The question here concerns MgCu2F12 (P-4m2): for what pressure is its effective hole mass equal to 1.74 mₑ, within 0.01 mₑ? I address it with r2SCAN+rVV10, as implemented in VASP. Before these calculations, I relaxed the structures with a different method, r2SCAN+D3(BJ). Calculations are available only at the following settings: 0, 0.5, 1 and 2 GPa.

The first run, at 0 GPa, gives 1.93 mₑ. I began at one end of the range of settings, and the result there was too high. All remaining candidates lie on the opposite side, so the second run uses 0.5 GPa. It gives 1.88 mₑ. Drawing a straight line through the two most recent points, I expect the target at about 1.90 GPa. The nearest setting I can use is 2 GPa, giving 1.74 mₑ. This lies within the tolerance of the target, so I end the search here, after three runs.